# Finding the pressure that gives MgZn5O6 (R3) a target band gap

Problem: find the pressure for which the band gap of MgZn5O6 (R3) is 2.958 eV, within 0.006 eV. Method: calculations with HSE06@PBE, carried out in GPAW. Before these calculations, the structures had been relaxed with PBE. Runs are possible at 0, 2, 4 and 6 GPa and at no other setting.

The first run, at 0 GPa, gives 2.870 eV. Next comes 4 GPa, which gives 2.962 eV. It is chosen because the first run, made at the extreme setting, gave a value that was too low, so only settings on the opposite side are left to try. This meets the target of 2.958 eV within the tolerance, and the search ends.